**Screening crystals of three elements for a given minimum direct gap**

The question was which of these 14 crystals of three elements reaches a minimum direct gap of 2.92 eV, give or take 0.10 eV. I worked through them one by one with PBE+D3 in CP2K 2026.2. The structures themselves come from an earlier relaxation with r2SCAN. These are the candidates, each with its known mean atomic mass:

| candidate | structure | mean atomic mass (u) |
|---|---|---|
| Mg3SeS2 | R3 | 36.00 |
| Al2InSb3 | Imm2 | 89.01 |
| Ag3AsS3 | C2/c | 70.67 |
| Ga2CdSe4 | I-4 | 81.11 |
| CsGaS2 | C2/c | 66.69 |
| SiGeO4 | P2_1/c | 27.45 |
| In2Ge2O7 | Fd-3m | 44.26 |
| SrZn2N2 | P-3m1 | 49.28 |
| Al2InSb3 | P3m1 | 89.01 |
| NaNO3 | R3m | 17.00 |
| Zn3SeS2 | R3 | 56.54 |
| Cd4Te3Se | I-42m | 113.93 |
| Li2SO4 | P2_1/c | 15.71 |
| SrHBr | P4/nmm | 56.18 |

Among crystals of three elements, a higher mean atomic mass has mostly gone with a smaller minimum direct gap in earlier results. I let that steer which candidate to try.

For Li2SO4, my first calculation, I got 6.33 eV.

That was too high. I tried Ga2CdSe4 next, with a mean atomic mass of 81.11 u, which is higher, and found 1.46 eV.

From a linear estimate based on the last two results, the target should be near a mean atomic mass of 61.50 u. The closest remaining candidate is Zn3SeS2, at 56.54 u, which gave 1.79 eV.

That was too low. I tried Mg3SeS2 next, with a mean atomic mass of 36.00 u, which is lower, and found 2.98 eV.

That makes this the crystal I was after, matching 2.92 eV closely enough.